# Searching among crystals of four elements for a chosen effective hole mass

The search covers 11 crystals of four elements, with the goal of an effective hole mass of 1.035 mₑ within 0.060 mₑ. One candidate at a time is calculated with PBEsol, run in Quantum ESPRESSO 7.5. The band gap of each candidate is already known from earlier calculations and is listed in the table below.

| candidate | band gap (eV) |
|---|---|
| Ba2YNbO6 (Fm-3m) | 3.04 |
| Sc2AlInN4 (Cm) | 1.28 |
| La2YAl3O9 (Cmmm) | 3.20 |
| AlB4As4N (R3m) | 0.65 |
| Zn2GaAgO4 (P2/m) | 0.68 |
| BaSrMg4Sb4 (C2/m) | 0.85 |
| MgCd3Te2Se2 (Pm) | 0.41 |
| SrHfTa2O8 (Cm) | 3.24 |
| Hf2SnPb3O9 (P4mm) | 2.34 |
| YScAl2N4 (C2) | 0.90 |
| K2MgCl2F2 (I4/mmm) | 5.05 |

Among crystals of four elements, a larger band gap has mostly gone together with a larger effective hole mass in earlier results, and the search uses this as a guide. The first candidate is YScAl2N4, and its effective hole mass comes out as 0.410 mₑ. The value is below the target. The next candidate therefore has a larger band gap: Hf2SnPb3O9, at 2.34 eV, gives 0.728 mₑ. A straight line through the last two results puts the target at a band gap of about 3.73 eV. Of the candidates left, SrHfTa2O8 (3.24 eV) comes nearest, and it gave 2.510 mₑ. Joining the last two results with a straight line points to a band gap of about 2.50 eV. Among those still untried, Ba2YNbO6 (3.04 eV) is nearest, and its result is 1.377 mₑ. What the results and the search rule suggest is a crystal with a band gap from 2.34 eV to 3.04 eV. No candidate that has not yet been tried lies in that interval. The search is therefore closed after four runs without a match, and the closest value reached was that of Hf2SnPb3O9, at 0.728 mₑ.